The goal is a density of 8.13 g/cm³ for W4Se3S5 (Pm), within 0.02 g/cm³. We look for the biaxial strain in the (001) plane that gives it. The runs use r2SCAN+D3(BJ) in VASP. There are runs at 0, +1, +2 and +3 %. Those are the only settings we can use.

At 0 %, the first run gives 8.26 g/cm³. Right now we are too high. From physics, stretching a crystal usually lowers its density. So the next run should use +2 %. That run gives 8.00 g/cm³.

Draw a straight line through the last two runs. It hits the target at about +1.0 %. The nearest setting we can use is +1 %, and it gives 8.13 g/cm³. That result falls inside the tolerance. The search ends here, with three runs in total.

The table below lists every run described so far. They appear in the order in which they were done.

\begin{tabular}{lr}
\hline
strain (\%) & density (g/cm³) \\
\hline
0 & 8.26 \\
2 & 8.00 \\
1 & 8.13 \\
\hline
\end{tabular}